In this section I look for the share of Sn replaced by Si that brings the lattice parameter c of GeSn (Pmma) to 6.2598 Å, within 0.0300 Å, with calculations done in SevenNet at the SevenNet-l3i5 level. Only the settings 0, 25, 50, 75 and 100 % were available for the runs.

At 100 %, the first calculation gives 5.5846 Å. A value below the target was obtained in the first run, which used a setting at one end of the range. The search is therefore continued on the one remaining side, with 50 %. The result is 5.9092 Å. The previous step went the right way without getting far enough, and so the next run at 0 %, further on, gives 6.2564 Å. Since this result lies within the tolerance, the search was complete after three runs.